### Finding a crystal with a wanted volume per atom among crystals that contain nickel

Using r2SCAN in the unnamed code, we will calculate the volume per atom of 14 crystals that contain nickel one by one until we find one at 9.47 Å³, allowing a deviation of 0.20 Å³.

To guide the choice, the table below gives the known mean atomic mass for every candidate.

```
candidate         structure  mean atomic mass (u)
Ni3As              P6_3/mmc                    63
Co3Ni2Si10             R-3m                    38
NbNiMo2             Heusler                    86
AlNi2O4              spinel                    30
TiCdNi                P-62m                    73
MgNi5Te6              P-31m                    90
Al2Ni          antifluorite                    38
Zr2Ni2PtRuSi4          C222                    71
Y2ZnNiO6                R-3                    40
Lu2NiO4              I4/mmm                    68
Al3NiPtIr              P4mm                    88
Al2Ni3Pt3              Fmmm                   102
Co3NiRuSi10              Cm                    41
Ni2Cu7                P-31m                    62
```

Here a trend helps: among crystals that contain nickel, a higher mean atomic mass mostly goes with a larger volume per atom, according to earlier results. This guides which candidate to try next.

To start, we calculate TiCdNi and obtain 15.36 Å³. Because the result is too high, we choose AlNi2O4, whose mean atomic mass of 30 u is lower. Its result is 9.46 Å³. That value is close enough to the target of 9.47 Å³, and this crystal is the one the search was after. It took two runs.